Among 14 crystals that contain phosphorus, we look for a heat capacity at 300 K of 24.1 J/(K·mol of atoms) within 0.2 J/(K·mol of atoms), calculating one candidate after another with PET-OMAD-S in UPET.

Earlier calculations already provide the volume per atom for every candidate, listed here.

| candidate | structure | volume per atom (Å³) |
|---|---|---|
| Ru2P | antifluorite | 13.72 |
| AlIn3P4 | P3m1 | 24.11 |
| Al2InAs2P | I-4m2 | 23.62 |
| B4Sb3P | P-43m | 16.00 |
| VP | NiAs type | 12.87 |
| Li2Zn2AsP | P-4m2 | 16.05 |
| Sc2AsP | P4/mmm | 18.99 |
| InBP2 | P-4m2 | 17.54 |
| Al2GaAs2P | P3m1 | 21.98 |
| AlIn2P3 | Imm2 | 23.59 |
| NaSrP | P-62m | 24.74 |
| KZnP | P6_3/mmc | 23.73 |
| Ba2PI | R-3m | 39.01 |
| AlGa2InP4 | I-42m | 21.42 |

In earlier results for crystals that contain phosphorus, the volume per atom and the heat capacity at 300 K mostly rose together, with a larger volume per atom matching a higher heat capacity at 300 K. This informs which candidate comes next. The first candidate is AlIn3P4, and its heat capacity at 300 K comes out as 22.3 J/(K·mol of atoms). The result falls short of the target. We move to a larger volume per atom and take NaSrP (24.74 Å³), which yields 24.2 J/(K·mol of atoms). This is within the tolerance, so this crystal is the one sought.